We sought the biaxial strain in the (001) plane at which the Fermi velocity of Zr2NiPt (Amm2) reaches 3.496 ×10⁵ m/s, within 0.002 ×10⁵ m/s, using PBEsol calculations in VASP. Runs are available at -1.5, -0.75, 0, +0.75 and +1.5 % and at no other settings.

At 0 %, the calculated value is 3.452 ×10⁵ m/s.

The value falls short of the target. To establish the direction of change, we ran a second calculation at −0.75 %, which yields 3.493 ×10⁵ m/s.

As the value moved towards the target without reaching it, we went on to −1.5 %, where the result is 3.502 ×10⁵ m/s.

Although the target of 3.496 ×10⁵ m/s is bracketed by the results for the adjacent settings −1.5 % and −0.75 %, both lie outside the tolerance. Of the two, −0.75 % gives the closer value, 3.493 ×10⁵ m/s. Linear interpolation suggests that the target would be reached at roughly −1.00 %.

The table below lists all the calculations described above in the order in which they were carried out.

```
strain (%)  mean Fermi velocity (×10⁵ m/s)
0                                    3.452
−0.75                                3.493
−1.5                                 3.502
```